We want to find the pressure at which the mean nearest-neighbour distance of Sn3PbTe4 (Pm-3m) reaches 3.06 Å, within 0.01 Å. To answer this, we run PBEsol calculations in VASP. For this question, results are available only for 0, 1.5, 3 and 6 GPa.

Our starting point is 0 GPa. There the result is 3.16 Å. We know that pressure usually brings the atoms closer together. With the current value too high, this points to 3 GPa as the next setting, and the run there gives 3.10 Å. By a linear estimate through the last two runs, the target lies near 5.0 GPa. The run at 6 GPa, the nearest available setting, gives 3.06 Å. That lies close enough to the target of 3.06 Å, and the search is complete after three runs.